For SnTe (rock salt), the aim was to find the isotropic strain at which the band gap reaches 0.05 eV, to within 0.01 eV. The calculations were made with PBE in the unnamed code. As it stands, we can compute results at 0, +1.49, +1.72 and +2.01 % and at no other settings.

A first run at +2.01 % gave a value of 0.21 eV. With the extreme setting of the first run giving too high a result, every remaining candidate lay on a single side of it. Of these, +1.49 % was tried next, and the calculation returned 0.17 eV. The last two runs, joined by a straight line, suggest about -0.07 %. At 0 %, the nearest setting available, the result was 0.05 eV. As this is within the tolerance, no further runs were needed. The search took three runs in total.

I have collected all of these runs in the following table, in chronological order.

| strain (%) | band gap (eV) |
|---|---|
| 2.01 | 0.21 |
| 1.49 | 0.17 |
| 0 | 0.05 |